Our goal here: a minimum direct gap of 2.175 eV for YAlInN3 (P3m1), within 0.020 eV, by choosing the right biaxial strain in the (0001) plane. All runs are done with r2SCAN in VASP. The geometries come from an earlier relaxation with PBEsol. You can pick from -3, -2, -1 and 0 %, and no other settings are possible for the runs.

The first run, at 0 %, gives 2.463 eV. The first run used the setting at one end of the range, and its result was already too high. That leaves only the settings on one side, so the next run uses -2 %, which gives 2.178 eV. The result lies within the tolerance, which completes the search.